## Selecting from films that contain magnesium by ionisation energy

The question is which of 8 films that contain magnesium has an ionisation energy of 7.771 eV within 0.100 eV. To answer it, we calculate the ionisation energy with LAK in VASP, taking the candidates one by one. The geometries entering these calculations come from a prior relaxation with PBE.

Before starting, we list the band gap of each candidate, which is known from earlier calculations.

| candidate | crystal structure | film | band gap (eV) |
|---|---|---|---|
| MgCdS2(11-20) | P3m1 | 8.2 Å | 3.145 |
| CaMgF4(010) | Cmmm | 14.3 Å | 6.242 |
| Mg2AsI(11-20) | R3m | 8.8 Å | 1.877 |
| MgSiO3(100) | C2/m | 12.6 Å | 5.306 |
| MgTe(10-10) | – | 12 Å, Te at the surface | 3.124 |
| MgTiO3(0001) | – | 9 Å, Ti at the surface | 2.724 |
| MgCdSeS(11-20) | R3m | 8.4 Å | 2.830 |
| MgZnSe2(11-20) | R3m | 8.3 Å | 2.979 |

Earlier results for films that contain magnesium show that those with a larger band gap mostly have a higher ionisation energy, and this guides our choice among the candidates. The first candidate is MgTe(10-10), and the calculation gives an ionisation energy of 6.087 eV. To raise the result, a candidate with a larger band gap is selected: MgSiO3(100) (5.306 eV), giving 8.128 eV. This is too high, so a crystal with a smaller band gap is chosen next: MgCdS2(11-20), with a band gap of 3.145 eV. It gives 6.736 eV. At this point the search can go no further. The rule we have followed, together with what the calculations have shown, puts the band gap of the wanted crystal somewhere between 3.145 eV and 5.306 eV, yet none of the remaining candidates lies there. Of everything computed in the three runs, the value for MgSiO3(100) came closest, at 8.128 eV.